Crystals that contain zinc screened for a target effective electron mass

The task is to find, among 9 crystals that contain zinc, one whose effective electron mass equals 0.313 mₑ within 0.040 mₑ. Calculations with PBEsol in the unnamed plane-wave code are done one candidate at a time.

We begin with known results. Earlier calculations provide the minimum direct gap of each candidate, as listed below.

```
candidate     structure  minimum direct gap (eV)
ZnCdSeS            Pmm2                    0.907
Zn2TeSe             R3m                    0.510
Zn2Cd4SeS5         P3m1                    0.648
ZnPbS2            P-4m2                    1.504
ZnBe2Cd3O6           P1                    0.674
Li2ZnSiSe2S2         C2                    2.308
ZnMoO4           I4_1/a                    1.794
Zn4BeSe5            I-4                    1.724
La2ZnSiO6           R-3                    4.354
```

The choice is guided by a trend. For crystals that contain zinc, those with a larger minimum direct gap mostly show a larger effective electron mass. A first calculation, for ZnMoO4, gives an effective electron mass of 1.022 mₑ. This is too high. The next candidate should have a smaller minimum direct gap. We take Zn2TeSe, with a minimum direct gap of 0.510 eV. It gives 0.082 mₑ. A linear estimate from the last two results points to a minimum direct gap near 0.826 eV. The closest candidate left is ZnCdSeS, with 0.907 eV. Its value is 0.101 mₑ. This is too low. The next candidate should have a larger minimum direct gap. We take ZnPbS2, with a minimum direct gap of 1.504 eV. It gives 0.337 mₑ. This is the crystal we were looking for.